For InMo3Te3 (P6_3/m), the volume per atom is to be brought to 26.584 Å³, within 0.020 Å³, by varying the strain along [11-20] under uniaxial stress. Calculations with PBE in the unnamed plane-wave code supply the values. Runs can be performed at -1, 0, +1 and +2 % and at no other settings.

The search begins at -1 %, which gives 26.307 Å³. The current result is too low, and stretching a crystal usually gives it more volume. This points to +1 % as the next setting. The run there gives 26.594 Å³.

With the target at 26.584 Å³, the result falls within the tolerance. The search therefore stops. An interpolation between the runs places the exact value of 26.584 Å³ near +0.93 %.